### The density of crystals of two elements and the search for a target value

We searched 10 crystals of two elements for one with a density of 3.1 g/cm³, within 0.2 g/cm³. Each candidate was calculated in turn with r2SCAN in the unnamed code.

For each candidate, the table gives the known mean atomic mass.

```json
[
  {"candidate": "Cd2S", "structure": "P6/mmm", "mean atomic mass (u)": 85.6},
  {"candidate": "CaSe", "structure": "NiAs type", "mean atomic mass (u)": 59.5},
  {"candidate": "CaO", "structure": "P6_3/mmc", "mean atomic mass (u)": 28.0},
  {"candidate": "GaCd2", "structure": "I4/mmm", "mean atomic mass (u)": 98.2},
  {"candidate": "TiCo3", "structure": "Cu3Au type", "mean atomic mass (u)": 56.2},
  {"candidate": "NaBr", "structure": "rock salt", "mean atomic mass (u)": 51.4},
  {"candidate": "CdSe", "structure": "P6_3mc", "mean atomic mass (u)": 95.7},
  {"candidate": "CdS", "structure": "CsCl type", "mean atomic mass (u)": 72.2},
  {"candidate": "YN", "structure": "rock salt", "mean atomic mass (u)": 51.5},
  {"candidate": "BBi", "structure": "zinc blende", "mean atomic mass (u)": 109.9}
]
```

Among crystals of two elements, a higher mean atomic mass mostly goes with a higher density, according to earlier results. This trend guided the search.

We began with BBi, which gives 8.8 g/cm³. The result exceeds the target. CaO, with its lower mean atomic mass of 28.0 u, gives 2.8 g/cm³. To raise the result, we chose NaBr, whose mean atomic mass is higher (51.4 u). This gives 3.2 g/cm³. The result lies within the tolerance. This crystal is the one sought for a target of 3.1 g/cm³, found after three runs.